Search of crystals that contain cadmium for a wanted formation energy

To find a crystal among 15 crystals that contain cadmium with a formation energy of -1.627 eV/atom (within 0.080 eV/atom), I calculated candidates one at a time using PBEsol in GPAW.

The table lists the known mean atomic mass for each candidate.

| candidate | mean atomic mass (u) |
|---|---|
| CdPtCl6 (R-3) | 65.0 |
| Cs2CdPbF6 (Fm-3m) | 69.9 |
| MgCd3O4 (Pm) | 53.2 |
| CdCoNiGe (P4mm) | 75.7 |
| CdAg2Sn (F-43m) | 111.7 |
| BeCdSeS (Pmm2) | 58.1 |
| Cd3CuSn2O8 (Pm) | 54.7 |
| MgCd5Te3Se3 (P3m1) | 100.5 |
| Mg2CdWO6 (Imm2) | 44.1 |
| ZnCd3Se4 (Cmmm) | 89.8 |
| CrCd2Ge2 (Imm2) | 84.4 |
| Li2CdPt (F-43m) | 80.3 |
| Mg3Cd5O8 (P3m1) | 47.7 |
| CdSiSbAs (I2_12_12_1) | 84.3 |
| CdPbO2 (P2_1/m) | 87.9 |

Going by earlier results for crystals that contain cadmium, those with a higher mean atomic mass mostly have a higher formation energy. This guides which one to try.

The first candidate is Mg2CdWO6, and its formation energy comes out as -2.016 eV/atom.

The value falls short, so the choice falls on MgCd3O4, which has a higher mean atomic mass of 53.2 u. It gives -1.405 eV/atom.

The last two results, joined by a straight line, reach the target at a mean atomic mass of about 49.9 u. So next is Mg3Cd5O8, with 47.7 u, giving -1.588 eV/atom.

With that, the search is over, since this crystal meets the target within tolerance.